The strain normal to the plane of WMoN2 (Pnnm) as a function of biaxial strain in the (001) plane

We ask at which biaxial strain in the (001) plane the strain normal to the plane of WMoN2 (Pnnm) reaches -0.592 %, within 0.100 %. PET-OMat-S calculations in UPET 0.3.1 answer this. Calculations are available only at -1.6, -0.8, +0.8 and +1.6 %.

The first run, at -0.8 %, gives 0.641 %. The current result is too high. It is known that a crystal that is stretched in a plane usually gets thinner across it. The search therefore moves to +0.8 %, which gives -0.562 %. It matches the target of -0.592 % within the tolerance. No further runs are needed.